Calculations with MACE-MPA-0 in MACE are used to find at which biaxial strain in the (100) plane the density of Ba2Tl2CuO6 (I4/mmm) comes to 7.426 g/cm³, within 0.010 g/cm³. The choice of setting is limited to 0, +0.75, +1.5 and +2.25 %.

The search begins at 0 %, which gives 7.612 g/cm³.

The value so far is too high. Since stretching a crystal usually lowers its density, the next setting is +0.75 %. It gives 7.541 g/cm³.

A linear estimate from the last two runs puts the target near +1.96 %. We run at +2.25 %, the closest setting, and get 7.399 g/cm³.

Next is +1.5 %, which lies between +0.75 % and +2.25 %, where the target is bracketed. It gives 7.470 g/cm³.

Between +1.5 % and +2.25 % there is no further setting to try. Their results enclose 7.426 g/cm³, yet neither is within the tolerance. The closer one is +2.25 %, at 7.399 g/cm³. A linear estimate places the target near +1.96 %.